## Finding the pressure at which AlPt (P2_13) reaches a target elastic constant C12

We want the pressure at which AlPt (P2_13) has an elastic constant C12 of 141.2 GPa. A tolerance of 1.0 GPa is allowed. The runs use PET-OMAD-S in UPET. The available settings are 0, 2.5, 5 and 7.5 GPa. No other values can be run.

We start at 0 GPa. The result is 131.5 GPa.

As the first run was made at an end of the range and fell short, there is just one direction left to explore. Trying 2.5 GPa gives 141.0 GPa.

Close enough. The search stops after two runs.